Target: an effective hole mass of 1.278 mₑ ± 0.040 mₑ. Candidates: 10 crystals that contain chlorine. Method: PBEsol, FLEUR, one candidate per run. No relaxation was performed at this stage. The structures had already been relaxed with PBE.

For each candidate, the minimum direct gap is already available from previous calculations, as follows.

```
candidate,minimum direct gap (eV)
CsPbBr2Cl (P4/mmm),1.71
Ca2PbCl6 (P-3m1),4.05
Cs3Tl2Cl5 (P4/mmm),3.58
PbClF (P6_3/mmc),3.52
CsPbI2Cl (Pmmm),2.35
KNaCl2 (P-3m1),4.76
NaCl (CsCl type),4.33
Li4Br3Cl (Pm-3m),5.01
Na3ICl2 (P-3m1),2.85
MgCl2 (rutile),4.36
```

The choice is guided by earlier results for crystals that contain chlorine: in most of them, a larger minimum direct gap is accompanied by a larger effective hole mass. The search starts with MgCl2, which gives 1.528 mₑ. Too high. Moving to a smaller minimum direct gap, the search takes Ca2PbCl6, whose minimum direct gap is 4.05 eV, and obtains 1.288 mₑ. That identifies the crystal in question, and the search stops here.